## Finding the biaxial strain in its plane that gives BiSbTe3 (single layer) the mean nearest-neighbour distance we want

The question was at which biaxial strain in its plane the mean nearest-neighbour distance of BiSbTe3 (single layer) reaches 3.0626 Å, within 0.0030 Å. I answered it with PBEsol calculations in VASP. Keep in mind that the calculations can only be done at 0, +0.8, +1.6 and +3.2 %.

First I tried 0 % and got 3.0391 Å. With the current value too low, and given that stretching a crystal usually moves its atoms apart, the sensible next step was +0.8 %. It produced 3.0464 Å. From a linear estimate through the last two runs, the target should be at about +2.58 %. At +3.2 %, the nearest available setting, the result was 3.0692 Å. With the target between the values at +0.8 % and +3.2 %, the next setting was +1.6 %, which gave 3.0538 Å. Neither of the adjacent settings +1.6 % and +3.2 % gets within the tolerance, although 3.0626 Å lies between what they give. The best of them is +3.2 %, with 3.0692 Å. By linear interpolation the target would be reached at about +2.51 %, which is not one of the available settings.